We are given 14 crystals of space group C2/m and wish to find one whose bulk modulus lies within 5.0 GPa of 70.4 GPa. The bulk modulus is computed for a single candidate at a time, with PET-OMat-S in UPET.

The following table lists the volume per atom of the candidates, as found in earlier calculations.

```
candidate    volume per atom (Å³)
Mo3Si4Ge2                    14.1
Al3In5P8                     20.0
Y2ScAl2InN6                  12.0
NiRuSi4                      14.0
Li2VMn3O8                    10.7
MnNiSb6                      24.7
TaNbAl6                      16.0
MnCoNi2                      11.3
Co2Rh                        12.1
CaHfNi4Si4                   14.4
Cu5AuSn6                     20.2
WMo7N8                       10.1
ZrSiGe4N8                    10.6
Ba2Ca5                       47.7
```

In earlier results for crystals of space group C2/m, those with a larger volume per atom have mostly had a lower bulk modulus, so we choose candidates with this in mind. We begin with NiRuSi4, and its bulk modulus is found to be 157.7 GPa. Too high, so a larger volume per atom is wanted. We take MnNiSb6 (24.7 Å³), which yields 62.5 GPa. A linear estimate from the last two results points to a volume per atom of roughly 23.8 Å³. Among those not yet tried, Cu5AuSn6 lies nearest with 20.2 Å³, and we obtain 67.0 GPa. That matches the target of 70.4 GPa, so this crystal is the one sought.